**On the biaxial strain in the (110) plane required for a specified mean nearest-neighbour distance in Al5In2As7 (I-4m2)**

For Al5In2As7 (I-4m2), the biaxial strain in the (110) plane is to be found at which the mean nearest-neighbour distance equals 2.490 Å within 0.002 Å. To this end, a series of calculations is performed in UPET with PET-MAD-S 1.6. Runs were possible at -3, -1.5, 0, +1.5 and +3 % only, and the discussion below is confined to these settings.

The search begins at −1.5 %, where the result is 2.478 Å. At +1.5 %, the calculation gives 2.502 Å. This setting was selected because the preceding value was too low and because stretching a crystal usually moves its atoms apart. Drawing a straight line through the two most recent results, the target would be met at approximately 0.0 %. The calculation is therefore made at 0 %, the nearest available setting, and gives 2.490 Å. This lies within the tolerance, and the search therefore ends after three runs.